For SiGeO4 (Pmn2_1), which biaxial strain in the (001) plane gives a mean nearest-neighbour distance of 1.827 Å, within 0.001 Å? I find out by running PBEsol calculations in Quantum ESPRESSO 7.5. You can choose among 0, +0.8, +1.6 and +2.4 %, since these are the settings at which runs can be done.

At 0 %, the first result is 1.814 Å. The current result is too low. I use the fact that stretching a crystal usually moves its atoms apart to choose the side, and run +0.8 %. The result is 1.819 Å. Drawing a straight line through the last two results, I expect the target near +2.08 %. I run the closest available setting, +2.4 %, and get 1.827 Å. That is within the tolerance, which ends the search.